Finding the strain along [001] under uniaxial stress that gives Zr3HfO8 (Pmm2) the wanted band gap

This page tracks a search: what strain along [001] under uniaxial stress brings the band gap of Zr3HfO8 (Pmm2) to 4.78 eV, to within 0.01 eV? The calculations use r2SCAN in GPAW 26.7.0. The workflow accepts only 0, +1, +2 and +3 % as settings, so the answer has to come from this list.

We begin with +3 %, which gives 4.80 eV.

We begin at the edge of the range and get a value that is too high. This leaves one direction open, so we continue with +1 % and obtain 4.74 eV.

From the last two runs, a linear estimate gives about +2.3 %. The nearest setting we can use is +2 %, and it gives 4.77 eV.

That is close enough to the target of 4.78 eV, and the search ends.